**Finding a crystal with a given density of states near the Fermi level among crystals of space group P2/m**

PBE calculations in FLEUR, done one candidate at a time, are used to find which of 8 crystals of space group P2/m has a density of states near the Fermi level within 0.010 states/eV per atom of 0.697 states/eV per atom. Before these calculations, all structures were relaxed with a different method, r2SCAN.

For all candidates, the mean atomic mass is known in advance:

```
candidate  mean atomic mass (u)
TiNbMo4                   87.43
HfWTe2Se2                129.25
NbMo3N4                   54.60
AlWMo2                   100.68
TiMo3N4                   48.97
Ta5W3                    182.03
HfMo3N4                   65.30
ZrMo3N4                   54.39
```

Earlier results for crystals of space group P2/m show that those with a higher mean atomic mass mostly have a higher density of states near the Fermi level, and we use this to guide the choice.

The search begins with TiMo3N4, for which the density of states near the Fermi level is 0.427 states/eV per atom.

The result is too low. Going to a higher mean atomic mass leads us to AlWMo2 (mean atomic mass 100.68 u), with a result of 0.692 states/eV per atom.

The result is within the tolerance, so this is the crystal we were looking for.